For GeO2 (Pbcn), the biaxial strain in the (001) plane that gives a band gap of 3.21 eV, within 0.02 eV, is sought with LAK calculations in VASP 6.6.1. Available settings for runs: -1.5, -0.75, 0, +0.75 and +1.5 %, and none in between.

A first calculation at -0.75 % yields 3.09 eV. This is below the target. To find the direction, a second run follows at 0 %, giving 2.98 eV. A linear estimate from the last two runs puts the target near -1.57 %. The closest setting, -1.5 %, yields 3.22 eV. That meets the target of 3.21 eV within tolerance. The search stops here, after three runs.